This search looks for the biaxial strain in the (10-10) plane that brings the strain normal to the plane of ZnS (P6_3mc) to 0.653 % within 0.100 %. All runs use PET-MAD-S 1.6 in UPET. At present, the calculations can be carried out at -1.6, -0.8, +0.8 and +1.6 % only.

The first run, at -1.6 %, gives 1.329 %. So far the result is too high. It is known that a crystal that is stretched in a plane usually gets thinner across it. Following this, the search moves to -0.8 % and obtains 0.650 %. The search is complete after two runs, since the value meets the tolerance.